The question addressed here is which of 8 crystals that contain gallium reaches an elastic constant C12 of 44.2 GPa, with a tolerance of 0.9 GPa. It is answered by calculating the elastic constant C12 with PBE+D4 in CP2K, candidate by candidate. The table below shows the mean nearest-neighbour distance of each candidate, as obtained in earlier calculations.

| candidate | structure | mean nearest-neighbour distance (Å) |
|---|---|---|
| GaSb | zinc blende | 2.66 |
| AlGa2As2P | I-4m2 | 2.41 |
| GaBP2 | R3m | 2.06 |
| GaInS2 | P-6m2 | 2.45 |
| Ga2TeSe | P-6m2 | 2.51 |
| Al2GaAs3 | P3m1 | 2.46 |
| GaInSe2 | P-6m2 | 2.56 |
| GaInN2 | P3m1 | 2.01 |

Earlier results for crystals that contain gallium show that those with a larger mean nearest-neighbour distance mostly have a lower elastic constant C12. This trend guides the choice of the next candidate. The initial calculation, for GaInN2, returns 101.3 GPa. With the value too high, Al2GaAs3 is chosen next for its larger mean nearest-neighbour distance of 2.46 Å. The calculation returns 43.8 GPa. The result is within the tolerance, and the search ends with this crystal.